The target is a volume per atom of 13.632 Å³, within 0.200 Å³. The candidates are 11 crystals that contain oxygen. One candidate at a time is calculated with SevenNet-l3i5 in SevenNet. The candidates and their known mean atomic masses are listed below.

```
candidate,structure,mean atomic mass (u)
HfTi2SiO8,Pmmm,36
VPbSeO2,P4/mmm,74
Ba3Ti2NbO9,P-3m1,50
Ca2FeSbO6,P2_1/m,35
Li2NbPO6,R3,23
RbTaO3,C2/m,63
Zr2HfTiO8,Amm2,45
Ta2Nb4O15,Cm,46
W3MoO12,Pmm2,52
TiZn2GeO6,R3,35
Sr2ZrHfO6,P4mm,54
```

This search draws on earlier results for crystals that contain oxygen. In those, the volume per atom was mostly larger when the mean atomic mass was higher. The next candidate is chosen accordingly. The calculation for Sr2ZrHfO6 comes first. Its volume per atom is 14.555 Å³. The value is too high. The search moves to a lower mean atomic mass. For Ba3Ti2NbO9, with 50 u, the result is 13.588 Å³. With this result the search is complete after two runs. This crystal is the answer.